At which biaxial strain in the (010) plane does the volume per atom of SrHfRu4Si4 (C2/m) come to 16.199 Å³, within 0.030 Å³? Calculations with PET-MAD-S 1.6 in UPET answer this. For this exercise, the available settings are limited to -1.6, -0.8, 0, +0.8 and +1.6 %.

At 0 %, the first run gives 16.298 Å³.

So far the result is too high, and it is known that stretching a crystal usually gives it more volume. The search therefore continues with -1.6 % and obtains 16.001 Å³.

A straight line through the last two runs reaches the target at about -0.53 %. The nearest available setting is -0.8 %, which gives 16.145 Å³.

Since 16.199 Å³ lies between the results for the adjacent settings -0.8 % and 0 %, and neither is within the tolerance, no available setting fits. The best we can report is -0.8 %, giving 16.145 Å³. Linear interpolation between the two suggests about -0.52 %.